A search of crystals that contain platinum for a given volume per atom

Which of the 17 crystals that contain platinum has a volume per atom of 12.0 Å³? A result within 0.3 Å³ is accepted, and the volume per atom is obtained for each candidate separately from PET-OMat-S calculations in UPET 0.3.1. Values of mean atomic mass, already available for all candidates, are listed here.

| candidate | structure | mean atomic mass (u) |
|---|---|---|
| NiCu3Pt2Ir3 | P31m | 135 |
| TiPtRuW | P4mm | 132 |
| FePtB2 | Amm2 | 68 |
| CuAgPt | P3m1 | 122 |
| PdPt3Si4 | Pm | 100 |
| AgPt | CsCl type | 151 |
| Pt3Pb | Cu3Au type | 198 |
| Mn2CoNi12Pt | I4/mmm | 67 |
| Mg2Hg3Pt3 | Pm | 154 |
| K2PtCl6 | Fm-3m | 54 |
| Ga3Pt2 | P-3m1 | 120 |
| Zn4Cu2AuPt | Pmmm | 98 |
| NbCo2Pt | Heusler | 101 |
| Fe2Co3Pt | P-3m1 | 81 |
| Co2Pd3Pt2Si | Pm | 107 |
| Co3PtSi8 | C2/m | 50 |
| VPt8 | I4/mmm | 179 |

For crystals that contain platinum, earlier results indicate that the volume per atom is mostly larger where the mean atomic mass is higher. This trend is used in choosing the next candidate.

The first candidate is TiPtRuW, and its volume per atom is found to be 15.6 Å³. As the result is too high, Zn4Cu2AuPt is taken next, its mean atomic mass of 98 u being lower. The calculation gives 14.3 Å³. This is too high, so a crystal with a lower mean atomic mass is taken next: FePtB2, whose mean atomic mass is 68 u. It gives 9.4 Å³. A straight line through the last two results puts the target at a mean atomic mass of about 84 u. Of the remaining candidates, Fe2Co3Pt comes nearest (81 u), and it gives 12.1 Å³. This crystal meets the target within the tolerance, and no further candidates are examined after four runs.